## Adjustment of the minimum direct gap of BaCdAs2O7 (P-1) through the biaxial strain in the (001) plane

For BaCdAs2O7 (P-1), the biaxial strain in the (001) plane is sought at which a minimum direct gap of 2.614 eV is obtained, with a tolerance of 0.006 eV. All runs were carried out with PBEsol in VASP 6.6.1. The settings accessible to the calculations are restricted to -1.5, 0, +1.5 and +3 %.

A first run at 0 % gives 2.659 eV. This value is too high. Since a single run does not show in which direction the setting must be changed, a second calculation is performed at +3 %, which gives 2.556 eV.

A straight line through the last two results reaches the target at about +1.3 %. The nearest available setting, +1.5 %, gives 2.617 eV. Since the deviation from 2.614 eV is within the tolerance, this setting was accepted and the search was terminated after three runs.